For Ba2TaBiO6 (C2/m), the biaxial strain in the (001) plane that gives an in-plane stress of 0.94 GPa, within 0.20 GPa, is sought with PBEsol calculations in Quantum ESPRESSO 7.5. Available settings for runs: -1, -0.5, +0.5 and +1 %, and none in between.

The first run, at -1 %, gives -1.92 GPa. Because more stretching needs more tensile stress, a value that is too low points to -0.5 %. That setting gives -0.95 GPa. On a straight line through the last two points, the target lies at about +0.47 %. A run at the nearest setting, +0.5 %, gives 0.92 GPa. This is within tolerance of the target, 0.94 GPa, and the search ends after three runs.